Pressure needed for Ni8Si3Ge (Imm2) to reach a target volume per atom

The task was to find the pressure at which the volume per atom of Ni8Si3Ge (Imm2) reached 10.88 Å³, within 0.02 Å³. This was determined with MACE-MPA-0 calculations in MACE 0.3.16. Runs were possible only at 0, 2, 4, 6 and 8 GPa.

The search started at 0 GPa, which gave 11.21 Å³. The last result was too high. The next setting, 2 GPa, was chosen on the side indicated by the fact that pressure lowers the volume per atom. It gave 11.09 Å³. The last two runs, joined by a straight line, indicated about 5.5 GPa. At 6 GPa, the closest available, the result was 10.89 Å³. The tolerance was met, and the search ended here.